**Reaching a wanted Young's modulus in ScAl3O6 (R3): a scan of the share of Al replaced by In**

Using MACE-MPA-0+D3(BJ) in MACE, we search for the share of Al replaced by In that gives ScAl3O6 (R3) a Young's modulus of 292 GPa, within 6 GPa. The choice is limited to 0, 33.3, 66.7 and 100 %, because runs were possible only at these settings.

The search begins at 66.7 %, and the result there is 217 GPa. The value is too low. Since a single run does not show the direction, a second run follows at 33.3 %, giving 243 GPa. This moved toward the target without reaching it, so we go further to 0 %, which gives 296 GPa. The difference from the target is within the tolerance, and the search was complete after three runs. If the runs are interpolated, the setting for exactly 292 GPa is about 2.5 %.

The following table gives every run from this section in the order of calculation.

```
share replaced (%),Young's modulus (GPa)
66.7,217
33.3,243
0,296
```